The target was a mean nearest-neighbour distance of 2.85 Å, with a tolerance of 0.04 Å, and the candidates were 10 crystals of two elements. Each run used TPSS in VASP 6.6.1 and covered a single candidate.

Before any runs were made, the mean atomic mass of every candidate was available, and the table listed it.

| candidate | structure | mean atomic mass (u) |
|---|---|---|
| GaAs | zinc blende | 72.3 |
| MgAu | CsCl type | 110.6 |
| InBr | CsCl type | 97.4 |
| Ge3C | P-3m1 | 57.5 |
| CdSe | rock salt | 95.7 |
| Au3Sn | Fm-3m | 177.4 |
| MoN | wurtzite | 55.0 |
| LaSe | rock salt | 108.9 |
| MnPt3 | Cu3Au type | 160.0 |
| MoSi2 | I4/mmm | 50.7 |

The choice was guided by earlier results for crystals of two elements: among them, a higher mean atomic mass mostly came with a larger mean nearest-neighbour distance.

For the first candidate, InBr, the calculation gave 3.41 Å.

Since the last result was too high, a candidate with a lower mean atomic mass was taken. For MoSi2 (50.7 u), 2.60 Å was obtained.

The linear estimate from the last two runs was a mean atomic mass of about 65.1 u. Among the crystals left, GaAs, at 72.3 u, was nearest, and its calculation gave 2.47 Å.

The result for GaAs moved away from the target, against the rule of thumb, so mean atomic mass was not all that counted. The search went on. Since the value was below the target, the search moved to a higher mean atomic mass with CdSe, at 95.7 u, which gave 2.86 Å.

The result was within the tolerance of the target, which identified this crystal as the one sought.